Worked example: choosing from crystals that contain manganese by transverse speed of sound

Worked exercise: from a list of 15 crystals that contain manganese, identify one with a transverse speed of sound of 1.8 km/s, give or take 0.1 km/s. The calculations use PET-OMat-S in UPET and are done one by one. For every candidate the mean atomic mass is known beforehand, as listed here.

| candidate | structure | mean atomic mass (u) |
|---|---|---|
| Mn6Ni2CN | P4/mmm | 47 |
| Mn2Co5Pt | P4/mmm | 75 |
| MnFeCo2Ni4 | Pmm2 | 58 |
| Mn2Ni9Pt | P4/mmm | 69 |
| MnCo3 | Pmmm | 58 |
| Mn2GaCo4Si | P4/nmm | 55 |
| Ti8Mn4BeOs3 | Pm-3m | 74 |
| Mn3PdN | Pm-3m | 57 |
| Mn2FeCo | Pmm2 | 56 |
| MnRhB2P2 | Pm | 40 |
| SrMnBiAs | I4/mmm | 107 |
| Mn2CoPd | P4/mmm | 69 |
| MnCdSe2 | Cm | 81 |
| Li2MnFeO4 | P2 | 24 |
| MnRu | CsCl type | 78 |

We are guided by earlier results for crystals that contain manganese: within this group, a higher mean atomic mass mostly goes with a lower transverse speed of sound. Starting with Mn2GaCo4Si, the calculation gives 3.5 km/s. That is too high, so we turn to a crystal with a higher mean atomic mass: SrMnBiAs, whose mean atomic mass is 107 u. It gives 1.8 km/s. This crystal is therefore the one we wanted, found after two runs.